Tuning the change in volume per atom of AgW (CsCl type): a search over pressure

The change in volume per atom of AgW (CsCl type) is calculated at several values of pressure with EAM in LAMMPS, until it reaches -2.9 % to within 0.1 %. The settings open to calculation are limited to 3, 6, 9 and 12 GPa.

Starting at 12 GPa, the result is -3.9 %. With the first result too low at an end of the range, only one side of the settings was left to try. Setting 9 GPa came next and yielded -3.0 %. This lies within the tolerance, so the search ends here.